# Locating the pressure at which CaLi2SiO4 (I-42m) reaches a set band gap

We search for the pressure that brings the band gap of CaLi2SiO4 (I-42m) to 7.9 eV, allowing 0.1 eV, using HSE06@PBE in GPAW. Before these calculations, all structures were relaxed with a different method, PBEsol. We can run the calculation at 0, 2.5, 5, 7.5 and 10 GPa, but not at any other setting.

A first run at 2.5 GPa yields 7.4 eV.

Too low, but a single run does not tell us the direction. At 0 GPa the result is 7.3 eV.

The last step went the wrong way, so the next run is at 7.5 GPa, on the other side. It gives 7.7 eV.

The straight line through the last two results meets the target at roughly 11.2 GPa. Running at the nearest setting, 10 GPa, gives 7.9 eV.

That meets the target of 7.9 eV within the tolerance. The search ends after four runs.